The aim is to find the biaxial strain in the (001) plane at which the band gap of GaP (zinc blende) reaches 2.73 eV, to within 0.01 eV. Calculations with PBE0@PBE in GPAW are used for this. The geometries used were relaxed with PBEsol in advance. Only the following settings can be calculated: -2.25, -1.5, -0.75 and 0 %.

The first run, at 0 %, gives 2.90 eV.

Too high at the first, end-of-range setting. That leaves settings on one side only. The next, −1.5 %, gives 2.73 eV.

The result is close enough to the target, and no further runs are needed.